## Tuning the elastic constant C33 of Be (hcp) through the pressure

The aim is to find the pressure at which the elastic constant C33 of Be (hcp) reaches 413.8 GPa within 2.0 GPa. Each run uses PBEsol in VASP. Only the settings 0, 1.5, 3, 4.5 and 6 GPa are available for calculation.

A first calculation at 0 GPa gives 380.1 GPa. At the starting setting, which lies at one end of the range, the value came out too low. All remaining candidates lie on one side of this setting. Of these, 3 GPa was run next. Its result is 403.3 GPa.

The last two runs, joined by a straight line, point to about 4.4 GPa. The closest available setting, 4.5 GPa, gives 414.6 GPa. This is within the tolerance. The search is complete.